One at a time, 14 films with (110) faces are calculated with PBEsol in CP2K until one has an electron affinity of 1.34 eV, within 0.20 eV. The structures had been relaxed beforehand with r2SCAN. Each candidate has a known band gap from earlier calculations. They are as follows.

```
candidate       crystal structure    film  band gap (eV)
Zn2CdO3(110)               I4/mmm   9.0 Å          0.189
TiNiGe(110)          half-Heusler  11.9 Å          0.162
Ca2AuN(110)                  Cmcm   3.4 Å          0.573
TlPbI3(110)                  Cmcm   4.4 Å          1.706
CdPb4Te5(110)                I4/m  14.2 Å          0.663
AlAs(110)             zinc blende   8.0 Å          1.092
Sr2HfSiO6(110)              Fm-3m   8.2 Å          1.276
Li2SiO3(110)               Cmc2_1  14.0 Å          4.333
HfO2(110)                I4_1/amd   4.2 Å          2.972
CsKF2(110)                 P4/mmm   8.6 Å          4.548
HfSi2C3(110)               Cmc2_1  14.9 Å          0.405
TaCrO4(110)                I4_1md   7.0 Å          0.836
CuSi2N3(110)               Cmc2_1   9.5 Å          2.039
TiSnS4(110)                  Imma   7.5 Å          0.607
```

For films with (110) faces, earlier results link a larger band gap with a smaller electron affinity in most cases. That trend steers the choice of candidate.

First candidate: TlPbI3(110). It gives 4.43 eV. Since the value is too high, CsKF2(110) is chosen for its larger band gap of 4.548 eV. Its result is 0.68 eV. On a linear estimate the target needs a band gap of about 4.048 eV. Among the remaining candidates, Li2SiO3(110) is closest at 4.333 eV. Its result is 1.42 eV. The crystal matches the target of 1.34 eV, so no further crystals need checking.